Finding a crystal with a given band gap among crystals that contain yttrium

Goal: among 15 crystals that contain yttrium, a crystal with a band gap of 1.74 eV (within 0.20 eV). Each candidate was run singly with r2SCAN in GPAW 26.7.0. Before these runs, the structures had been relaxed using PBEsol.

Known beforehand, the mean atomic mass of each candidate is listed below.

| candidate | mean atomic mass (u) |
|---|---|
| YSc2InN4 (Pmm2) | 44 |
| LiYS2 (R-3m) | 40 |
| Li2LuYF8 (I-4) | 36 |
| YCrGe3 (P6_3/mmc) | 72 |
| Y2AlGaO6 (R-3) | 37 |
| CaY2Te2Se2 (P2/m) | 90 |
| KY3TeSeS3 (P-6) | 68 |
| Y2GaInO6 (P-6m2) | 46 |
| YPt5 (P6/mmm) | 177 |
| Cs2NaYCl6 (Fm-3m) | 59 |
| RbYTe2 (R-3m) | 107 |
| Y3TaO7 (C222_1) | 51 |
| CsYTe2 (R-3m) | 119 |
| YGa2InN4 (P-42m) | 50 |
| NaY3TeSeS3 (P-6) | 66 |

For crystals that contain yttrium, earlier results showed mean atomic mass and band gap moving in opposite directions: where the mean atomic mass was higher, the band gap was mostly smaller. The candidates were chosen accordingly.

The first crystal calculated was Cs2NaYCl6, with a result of 5.68 eV.

Result too high. Moved to a higher mean atomic mass with RbYTe2 (107 u): 1.60 eV.

Its result lay within the tolerance, so this was the crystal looked for. The search ended after two runs.